For NaLi5P2 (P3m1), we look for the thickness of a film with (11-20) faces at which the mean nearest-neighbour distance equals 2.514 Å within 0.002 Å. Each run uses PBEsol in GPAW. The setting must come from the list 4.3, 6.5, 8.6 and 10.8 Å, as these are the only values at which a run is possible.

The first run, at 8.6 Å, gives 2.503 Å. The result lies below the target. Since a single run does not show the direction, we try 6.5 Å next and obtain 2.502 Å. The last run lies further from the target than the one before, so we cross to 10.8 Å. It returns 2.514 Å. The result is close enough to the target of 2.514 Å, so no further run is needed.